We search for the strain along [0001] under uniaxial stress that brings the mean nearest-neighbour distance of GaInSbAs (R3m) to 2.6060 Å, with a tolerance of 0.0010 Å. Each run uses PBEsol in VASP 6.6.1. The calculations can be set up for the following settings and no others: -2, -1, 0, +1 and +2 %.

A first run at 0 % returns 2.6092 Å. The value so far is too high. Since stretching a crystal usually moves its atoms apart, the next run uses -1 %. It gives 2.6037 Å. The settings -1 % and 0 % are neighbours, and the target of 2.6060 Å lies between their results. Neither result is within the tolerance. The closest is -1 %, with 2.6037 Å. A straight line between the two results reaches the target at about -0.6 %.